We search 10 crystals of space group P6_3mc that contain oxygen for a band gap of 4.35 eV within 0.10 eV, running LDA in CP2K on one candidate after another. The table below lists the known mean atomic mass of each candidate.

| candidate | mean atomic mass (u) |
|---|---|
| TiGeO4 | 31 |
| CaInAsO | 61 |
| CaAlAsO | 39 |
| YInCO | 58 |
| CaHgSO | 72 |
| SnO2 | 50 |
| YAlCO | 36 |
| MgZn2O3 | 34 |
| CaGaAsO | 50 |
| TiSnO4 | 38 |

For crystals of space group P6_3mc that contain oxygen, earlier results link a higher mean atomic mass to a smaller band gap in most cases, and the search follows this trend.

1. Starting with CaInAsO, we obtain 0.77 eV.
2. To raise the value, we pick a crystal with a lower mean atomic mass, TiGeO4 at 31 u. It gives 4.31 eV.

This crystal meets the target of 4.35 eV, so the search ends after two runs.